Candidates for a given effective electron mass from crystals of three elements

The goal is to find, among 15 crystals of three elements, a crystal with an effective electron mass of 0.32 mₑ. A deviation of 0.02 mₑ is accepted. The effective electron mass of each candidate is computed separately with rev-vdW-DF2 in VASP. The crystal structures were relaxed beforehand with PBE. The candidates and their band gaps, known from earlier calculations, are shown in the table below.

```json
[
  {"candidate": "CsAu3S2 (P-3m1)", "band gap (eV)": 2.3},
  {"candidate": "NaBiSe2 (Fd-3m)", "band gap (eV)": 1.3},
  {"candidate": "Al5GaN6 (Cm)", "band gap (eV)": 3.6},
  {"candidate": "Zr3HfS8 (I-42m)", "band gap (eV)": 1.0},
  {"candidate": "K2CO3 (C2/c)", "band gap (eV)": 3.6},
  {"candidate": "ZnSiN2 (R-3m)", "band gap (eV)": 2.1},
  {"candidate": "GeCO4 (Cc)", "band gap (eV)": 3.2},
  {"candidate": "Ge2SnN4 (R3m)", "band gap (eV)": 0.8},
  {"candidate": "K2SiO3 (C2/c)", "band gap (eV)": 2.6},
  {"candidate": "Si5GeN8 (I-4)", "band gap (eV)": 3.6},
  {"candidate": "MgZnF4 (I4_1/amd)", "band gap (eV)": 4.3},
  {"candidate": "Zr3GeO8 (P2/m)", "band gap (eV)": 2.2},
  {"candidate": "Al5As4P (R3m)", "band gap (eV)": 1.4},
  {"candidate": "K2GeO3 (C2/c)", "band gap (eV)": 2.5},
  {"candidate": "Hf5GeN8 (I-4)", "band gap (eV)": 1.8}
]
```

Earlier results for crystals of three elements show that those with a larger band gap mostly have a larger effective electron mass. This trend guides the choice of candidates.

The search begins with CsAu3S2, which gives an effective electron mass of 0.42 mₑ. The value is above the target. The next candidate needs a smaller band gap. Hf5GeN8 has 1.8 eV and gives 0.67 mₑ. Contrary to expectation, Hf5GeN8 moved the result away from the target. The band gap is only a rough guide. We were above the target. Following the rule of thumb, we tried Ge2SnN4, whose band gap of 0.8 eV is smaller. The result was 0.12 mₑ. From a linear estimate through the last two points, the target lies at a band gap of about 1.2 eV. NaBiSe2, at 1.3 eV, comes closest and returns 0.24 mₑ. The target is estimated at a band gap of about 1.6 eV by a straight line through the last two points, and Al5As4P, with 1.4 eV, is the closest remaining choice. It gives 0.33 mₑ. This crystal fulfils the target of 0.32 mₑ. The search is complete.